### Finding the share of Sn replaced by Ru at which BaSnO3 (cubic perovskite) reaches the wanted volume per atom

For BaSnO3 (cubic perovskite), the aim is to find the share of Sn replaced by Ru at which the volume per atom becomes 14.71 Å³, within 0.06 Å³. This was done with SevenNet-0, using SevenNet 0.13.0. I should say that runs are possible at 0, 33.3, 66.7 and 100 % and at nothing in between.

I started at 66.7 %, which gave 13.94 Å³. This is below the target, but a single run doesn't show which way to move. A second run at 100 % gave 13.45 Å³. Going by a straight line through the last two points, the target should be reached near 14 %. The nearest available setting, 0 %, gave 14.69 Å³. This result is close enough to 14.71 Å³, so no further runs are needed. The search took three runs in total.

Here are all the runs described above, in the order I made them.

| share replaced (%) | volume per atom (Å³) |
|---|---|
| 66.7 | 13.94 |
| 100 | 13.45 |
| 0 | 14.69 |